Calculations with SevenNet at the SevenNet-0 level are applied to 9 crystals that contain tungsten, one at a time, to find a crystal whose density is 6.09 g/cm³ within 0.40 g/cm³. Each candidate's mean atomic mass, known from the outset, is collected in the table that follows.

| candidate | structure | mean atomic mass (u) |
|---|---|---|
| NbWO5 | Amm2 | 51 |
| TiTaW2 | Pmmm | 149 |
| W2Mo5N7 | P-6m2 | 68 |
| MnWSn | P6_3/mmc | 119 |
| WN | rock salt | 99 |
| W2MoSi5Ge | Cm | 75 |
| WTeO6 | P4/mmm | 51 |
| ZrHfW2Mo2 | Imm2 | 138 |
| TaWSi4 | Pmma | 80 |

Since earlier results for crystals that contain tungsten show that those with a higher mean atomic mass mostly have a higher density, the mean atomic mass of each candidate offered a guide to where its density would lie.

The first candidate is W2Mo5N7, whose density comes out as 10.89 g/cm³.

As the result exceeds the target, the search turns to a crystal with a lower mean atomic mass, namely NbWO5 (51 u), and obtains 5.93 g/cm³.

This value matches the target of 6.09 g/cm³ within the tolerance, so this crystal is the one sought.